Searching crystals of space group I4/mmm for a chosen minimum direct gap

Using r2SCAN in VASP, we calculate the minimum direct gap of 15 crystals of space group I4/mmm one at a time until one reaches 2.9 eV, within 0.1 eV.

For each candidate, the table below lists the formation energy obtained in earlier calculations.

| candidate | formation energy (eV/atom) |
|---|---|
| SiPb2O4 | -1.84 |
| Cs2SnBr4Cl2 | -1.64 |
| SnO2 | -1.36 |
| Sr4As2O | -1.87 |
| Ca2ZnAs2 | -1.00 |
| Mg2CdO3 | -2.32 |
| Sr4P2O | -1.78 |
| SrLi2Ta2O7 | -3.08 |
| RbCuO | -1.08 |
| Ba2Sr2P2O | -1.81 |
| ZnIn2F4 | -2.09 |
| Cs2Rb2Br2O | -1.64 |
| Ca2HfSe4 | -1.69 |
| Ca4As2O | -1.96 |
| Cd4CBr4 | -0.28 |

Among crystals of space group I4/mmm, a higher formation energy has mostly gone together with a smaller minimum direct gap in earlier results, and the search makes use of this.

1. We begin with SnO2, for which the calculation gives 2.5 eV.
2. Being below the target, this result leads us to Cs2SnBr4Cl2, which has a lower formation energy of -1.64 eV/atom. The calculation returns 2.0 eV.
3. For Cs2SnBr4Cl2, the value moved the wrong way despite its formation energy, which shows that other factors play a part. The search goes on. Being below the target, this result leads us to Mg2CdO3, which has a lower formation energy of -2.32 eV/atom. The calculation returns 3.2 eV.
4. From a linear estimate based on the last two results, the target should lie at a formation energy near -2.15 eV/atom. The nearest remaining candidate, ZnIn2F4 at -2.09 eV/atom, gives 2.9 eV.

With ZnIn2F4 at 2.9 eV, the target is met.